Searching crystals that contain selenium for a target mean nearest-neighbour distance

12 crystals that contain selenium are candidates. Target mean nearest-neighbour distance: 2.821 Å, within 0.030 Å. Each is calculated in turn with PBEsol in GPAW. The candidates, with mean atomic mass as already known:

| candidate | mean atomic mass (u) |
|---|---|
| Ge3PbSe8 (Cmmm) | 88.07 |
| MgPbSe2 (R-3m) | 97.36 |
| Ga4Si2SeS (I-4) | 55.76 |
| Cs4H4Se3SO16 (P1) | 37.88 |
| Cs2SnSe3 (C2/m) | 103.57 |
| Bi4TeSe (P-3m1) | 173.75 |
| Mn2SeO (R-3m) | 51.21 |
| Ba2SrSeO6 (Fm-3m) | 53.72 |
| Na3AsSe2S2 (P2_1) | 45.74 |
| FeCo8Se3S5 (I4mm) | 54.38 |
| Hg4Se3S (P-43m) | 133.92 |
| GaIn2Te2Se (P3m1) | 105.59 |

Among crystals that contain selenium, a higher mean atomic mass has mostly gone with a larger mean nearest-neighbour distance in earlier results. The choice follows this.

First candidate: FeCo8Se3S5, mean nearest-neighbour distance 2.198 Å.

The result is too low, so GaIn2Te2Se follows, its mean atomic mass higher at 105.59 u. Result 2.928 Å.

Linear estimate from the last two results: mean atomic mass about 98.08 u. Closest remaining is MgPbSe2, at 97.36 u, giving 2.836 Å.

That meets the target. The search ends with this crystal after three runs.